One at a time, 12 crystals of space group Cmmm are calculated with PBEsol in VASP 6.6.1 until one gives a maximum zone-centre phonon frequency without LO shift of 783.5 cm⁻¹ within 20.0 cm⁻¹.

From earlier calculations, the volume per atom of every candidate is already known and is given in the following table.

```
candidate  volume per atom (Å³)
TiGe2SnO8                10.361
ZrTi2GeO8                10.706
Ti2AlGa                  15.410
YSc2GaN4                 11.566
YSc2AlN4                 11.256
YAlIn2N4                 11.911
ZnCoF4                   11.526
TaNbAl6                  15.621
YSc2InN4                 12.364
Sr2I2O                   29.816
NbAsO4                   11.866
CoCu3                    11.071
```

The choice of candidates relies on a trend from earlier results for crystals of space group Cmmm: a larger volume per atom mostly goes with a lower maximum zone-centre phonon frequency without LO shift. The calculation for CoCu3 comes first and returns 278.5 cm⁻¹. A smaller volume per atom is needed, and TiGe2SnO8 (10.361 Å³) is calculated next, returning 786.3 cm⁻¹. With a result of 786.3 cm⁻¹, TiGe2SnO8 reaches the target of 783.5 cm⁻¹ in two runs.